## Selecting crystals that contain tin by their band gap

Calculations with HSE06@PBE in GPAW were used to find which of 16 crystals that contain tin has a band gap of 0.578 eV, within 0.100 eV. We calculated one candidate at a time. Structural relaxation was carried out earlier with a separate method, PBEsol. For all candidates, the mean atomic mass is known in advance, as listed below.

```
candidate           structure  mean atomic mass (u)
GeSn3O8                 I-42m                  46.4
CdSn2PbS4                C2/m                  85.7
Cs4SnPb3F12             Im-3m                  75.0
SnCO4                    C2/m                  32.5
Zn2GeSnO6                C2/m                  41.8
CaSnO3       cubic perovskite                  41.4
MgZnSn2O6                  Cm                  42.3
Al4SiSnO10               Amm2                  25.9
MgSn2O5                  Cmcm                  42.7
CsSnI3       cubic perovskite                 126.5
WSnO5                    Pmm2                  54.6
SiGeSn2O8               P-4m2                  38.8
HfGeSn2P4                  Cm                  76.6
Sn2Pb4P2O13              Imm2                  63.6
ZnSnO3                    R-3                  46.4
Si2GeSnO8                  Pm                  31.3
```

Among crystals that contain tin, a higher mean atomic mass mostly goes with a smaller band gap, according to earlier results. We use this to guide the search. The first candidate was CdSn2PbS4, with a band gap of 0.751 eV. With the result above the target, we turned to CsSnI3, whose mean atomic mass of 126.5 u is higher. It yielded 0.621 eV. It is therefore the crystal that was looked for. The search required two runs.